**Finding the strain along [001] under uniaxial stress that gives SiGe5N8 (F-43m) the wanted minimum direct gap**

We look for the strain along [001] under uniaxial stress that gives SiGe5N8 (F-43m) a minimum direct gap of 1.79 eV, within 0.01 eV. Each run is a PBE calculation in VASP 6.6.1. You can run the calculation at 0, +0.5, +1 and +1.5 %, but at no other setting.

First we calculate at +1 %. This gives 1.83 eV. The result is above the target. To find the direction, we run at 0 %. This gives 1.91 eV.

A straight line through the last two runs reaches the target at about +1.50 %. The nearest available setting is +1.5 %. It gives 1.79 eV. This lies within the tolerance. The search took three runs.

The next table shows every run described above, in order.

| strain (%) | minimum direct gap (eV) |
|---|---|
| 1 | 1.83 |
| 0 | 1.91 |
| 1.5 | 1.79 |